One candidate at a time, r2SCAN+D4 runs in VASP look for a crystal among 12 crystals that contain oxygen with a mean nearest-neighbour distance of 1.603 Å, within 0.040 Å.

The table gives the known mean atomic mass for every candidate.

| candidate | structure | mean atomic mass (u) |
|---|---|---|
| Li2H2SO5 | P2_1 | 12.8 |
| Ag3AsO3 | R3c | 63.8 |
| AgNO2 | Imm2 | 38.5 |
| BaMg3O4 | Pm-3m | 34.3 |
| CsGaSeO | Pmm2 | 74.4 |
| SiO2 | P4_12_12 | 20.0 |
| MgHgO2 | P3m1 | 64.2 |
| LiAl2AgO4 | P-6m2 | 29.1 |
| CdO | P4_2/mnm | 64.2 |
| Bi2SO2 | I4/mmm | 96.4 |
| Li4H4SeSO10 | P1 | 15.1 |
| CsKBi2O6 | Fm-3m | 68.6 |

The choice is guided by earlier results for crystals that contain oxygen: a higher mean atomic mass has mostly come with a larger mean nearest-neighbour distance.

The search starts with MgHgO2, which gives 2.019 Å.

The result is too high. Next comes BaMg3O4, whose mean atomic mass is lower (34.3 u). It gives 2.377 Å.

BaMg3O4 breaks the rule of thumb and moves away from the target. Since mean atomic mass is not all that counts, the search goes on. To come down, the next choice is Li2H2SO5, whose mean atomic mass of 12.8 u is lower. It gives 1.410 Å.

A straight line through the last two results puts the target at a mean atomic mass of about 17.1 u. Of those left, Li4H4SeSO10 comes nearest (15.1 u) and gives 1.455 Å.

Since the result falls short of the target, the next candidate is chosen with a higher mean atomic mass. This is LiAl2AgO4, with a mean atomic mass of 29.1 u, and its calculation yields 1.873 Å.

The linear estimate from the last two results is a mean atomic mass of about 20.1 u. The closest remaining candidate is SiO2, at 20.0 u: 1.612 Å.

With this result the search has found its crystal, after six runs.